# Screening films that contain bromine by electron affinity

Which of the 8 films that contain bromine has an electron affinity of 3.4 eV, within 0.1 eV, is found by calculating candidates in turn with PBEsol in VASP 6.6.1. Previous calculations provide the band gap of all candidates. They are collected in the following table.

| candidate | crystal structure | film | band gap (eV) |
|---|---|---|---|
| InBr(010) | Cmcm | 12.1 Å | 1.06 |
| NaAgBrCl(11-20) | R3m | 4.1 Å | 2.70 |
| AgBr(110) | – | 14 Å, Ag at the surface | 0.58 |
| Ge4Br(111) | – | 13 Å, H-capped, Br at the surface | 0.16 |
| Ca2SbBr(11-20) | P-6m2 | 5.3 Å | 1.48 |
| Cu2BrCl(010) | Pmc2_1 | 19.9 Å | 0.80 |
| Cd3Br4F2(100) | I4/mmm | 7.9 Å | 2.33 |
| K2BrCl(11-20) | R-3m | 6.8 Å | 3.90 |

The choice is guided by earlier results for films that contain bromine: in these, a larger band gap mostly comes with a smaller electron affinity. We start with Ge4Br(111). The result is 5.2 eV. Too high, so a larger band gap is chosen: Cd3Br4F2(100), at 2.33 eV. Result: 4.8 eV. Too high. Next is a crystal with a larger band gap, namely K2BrCl(11-20) (3.90 eV), which gives 1.6 eV. Linear estimate: band gap about 3.02 eV. Nearest remaining candidate: NaAgBrCl(11-20), 2.70 eV. Result: 3.1 eV. The search ends without a match. From the results so far and the rule that guided the search, the wanted crystal should have a band gap between 2.33 eV and 2.70 eV, but none of the untried candidates falls in that interval. The closest result was that of NaAgBrCl(11-20), at 3.1 eV.